# Finding a wanted electron affinity among films with (110) faces

Find one of 10 films with (110) faces whose electron affinity is 4.723 eV, within 0.200 eV. You compute the candidates one after another using PBEsol+D3(BJ) in SIESTA 5.4.2. A separate PBEsol relaxation fixed the crystal structures before this step. Previous calculations supply the band gap of all candidates, listed below.

```
candidate      crystal structure                     film  band gap (eV)
SiO2(110)                 C222_1                   13.1 Å          2.049
Rb2Na3I5(110)                  –  11 Å, Rb at the surface          3.698
Sr2Si(110)                  Pnma                    8.6 Å          0.195
GeO2(110)                 rutile                   15.7 Å          1.291
NaI(110)                       –  11 Å, Na at the surface          3.351
Na3Li2I5(110)                  –  11 Å, Li at the surface          3.245
Na3Ag2I5(110)                  –  11 Å, Ag at the surface          1.851
MgS(110)               rock salt                   20.1 Å          1.723
SiGeO4(110)               I4_1md                    8.6 Å          2.865
Na2HF(110)                P4/mmm                    9.4 Å          3.875
```

The choice follows a trend from earlier results for films with (110) faces. Where the band gap is larger, the electron affinity is mostly smaller.

The first candidate is Na3Li2I5(110), and its electron affinity comes out as 2.578 eV. The value is too low. Next is SiO2(110), whose band gap of 2.049 eV is smaller, and the result is 4.827 eV. The value is close enough to 4.723 eV, so this crystal is the answer.